This section searches 9 crystals of the CsCl type for a transverse speed of sound of 1.96 km/s, within 0.05 km/s. Each candidate is calculated in turn with PET-OMAD-S in UPET 0.3.1. The candidates and their known mean atomic mass are listed below.

```
candidate  mean atomic mass (u)
InPd                     110.62
MgTl                     114.34
TiRu                      74.47
CaCd                      76.24
TaW                      182.39
LuAu                     185.97
LuZn                     120.17
ZnRh                      84.14
HfBe                      93.75
```

For crystals of the CsCl type, earlier results link mean atomic mass and transverse speed of sound. A higher value of one mostly comes with a lower value of the other. The choice of candidates follows this.

The first run is for CaCd. It gives 2.04 km/s. This is above the target. The next crystal is ZnRh, whose mean atomic mass of 84.14 u is higher. It gives 2.76 km/s. The value for ZnRh moved away from the target. This shows that the mean atomic mass is only part of the picture. The search proceeds. Since the result is above the target, LuZn is chosen next for its higher mean atomic mass of 120.17 u. Its result is 1.93 km/s. The target of 1.96 km/s is reached within the tolerance. This crystal is the answer, found after three runs.